**A target density of states near the Fermi level among crystals that contain molybdenum**

Which of 11 crystals that contain molybdenum has a density of states near the Fermi level of 0.663 states/eV per atom, within 0.020 states/eV per atom? We calculate the density of states near the Fermi level for one candidate at a time with LDA in FLEUR. All calculations start from structures that had already been relaxed with PBEsol.

We already know the mean atomic mass of each candidate, collected in the table below.

| candidate | mean atomic mass (u) |
|---|---|
| Ta2MoCN2 (Amm2) | 83 |
| WMo3 (R-3m) | 118 |
| TaMoC2 (P-3m1) | 75 |
| WMoN2 (P-3m1) | 77 |
| NbMoAs2 (Pmm2) | 85 |
| CuIrWMo (Pmm2) | 134 |
| PtMoSi (I4mm) | 106 |
| NbMo (CsCl type) | 94 |
| ZrMoSi3Ge (Amm2) | 57 |
| ZrMoN2 (P-6m2) | 54 |
| NbMo3 (P4/mmm) | 95 |

Earlier results for crystals that contain molybdenum show that those with a higher mean atomic mass mostly have a higher density of states near the Fermi level, which helps guide the choice here.

Starting with TaMoC2, the calculation gives 0.569 states/eV per atom. With the result below the target, we try NbMoAs2, whose mean atomic mass of 85 u is higher. Its result is 0.430 states/eV per atom. The outcome for NbMoAs2 runs against the rule of thumb, so the mean atomic mass cannot be all that matters. We proceed with the remaining candidates. Since the result is below the target, the next candidate should have a higher mean atomic mass. We pick WMo3 (118 u), which gives 0.583 states/eV per atom. Since the result is below the target, the next candidate should have a higher mean atomic mass. We pick CuIrWMo (134 u), which gives 0.662 states/eV per atom. It therefore matches the target of 0.663 states/eV per atom, and the search is complete.